The question here is at which share of P replaced by Sb the mean nearest-neighbour distance of InP (zinc blende) reaches 2.5884 Å, to within 0.0100 Å. We answer it with r2SCAN calculations in the unnamed code. The calculations can only be run at the following settings: 0, 25, 50, 75 and 100 %.

We begin at 25 % and obtain 2.6098 Å. The value is too high so far. Since one result says nothing about the direction, we try a second setting, 0 %, and obtain 2.5576 Å. Here the search stops without success. Settings 0 % and 25 % sit next to each other, and their results fall on either side of 2.5884 Å, but neither is close enough. The nearer one is 25 %, which gave 2.6098 Å. Drawing a straight line between the two results puts the target at roughly 15 %.